For Al2Cu (antifluorite), we look for the pressure that gives a lattice parameter a of 5.64 Å (within 0.01 Å). Calculations with PBE in SIESTA 5.4.2 will tell us. We can only run the calculation at a fixed set of settings. These are 0, 5, 10 and 20 GPa.

Run one, at 0 GPa, gives 5.81 Å.

Physics tells us that pressure usually shortens the lattice parameters. The value is too high, so we step to 10 GPa. The result is 5.64 Å. The result lies within the tolerance. The search is over after two runs.